## The volume per atom of Ga8Te3Se5 (P3m1) as a function of biaxial strain in the (0001) plane

I looked for the biaxial strain in the (0001) plane at which Ga8Te3Se5 (P3m1) has a volume per atom of 27.79 Å³, allowing 0.08 Å³ either way, and used r2SCAN+D3(BJ) in GPAW 26.7.0 for every run. The available settings are 0, +1.5, +3 and +4.5 %. No runs are possible between or beyond these values.

The search began at 0 %, with a result of 26.65 Å³. The current value is too low. Stretching a crystal usually gives it more volume, so I chose +3 % as the next setting. It gave 27.77 Å³. Since this lies within the tolerance, no further runs were needed. The search took two runs in total.